# KTcO4 (I4_1/a): pressure required for a target lattice parameter c

Aim: find the pressure at which KTcO4 (I4_1/a) has a lattice parameter c of 12.19 Å, within 0.07 Å. Calculations with PBE in the unnamed plane-wave code. The calculations can be done at 0, 3, 6, 9 and 12 GPa and at no other settings.

Initial setting 0 GPa. Result: 13.10 Å.

So far the value is too high. The next run uses 6 GPa, chosen because pressure usually shortens the lattice parameters. It gives 12.23 Å. The target was 12.19 Å, and this result is within tolerance. Done.